For H4C4NO (C2/c), we look for the pressure that gives a minimum direct gap of 2.600 eV within 0.006 eV, using OFR2 calculations in VASP. The structures come from a prior relaxation with r2SCAN+D3(BJ). Runs are possible only at 0, 1.5, 3 and 4.5 GPa, and the search therefore stays within this set.

Starting at 0 GPa, we find 2.660 eV. With the first setting at the edge of the range and its value too high, the search has only one direction to go. It proceeds to 3 GPa, which gives 2.587 eV.

With the target bracketed by 0 GPa and 3 GPa, we test 1.5 GPa in between and find 2.616 eV. Neither 1.5 GPa nor 3 GPa gives a result within the tolerance, although the target of 2.600 eV lies between them and no setting exists in between. The closer of the two is 3 GPa with 2.587 eV. Drawing a straight line between both results, we estimate 2.3 GPa.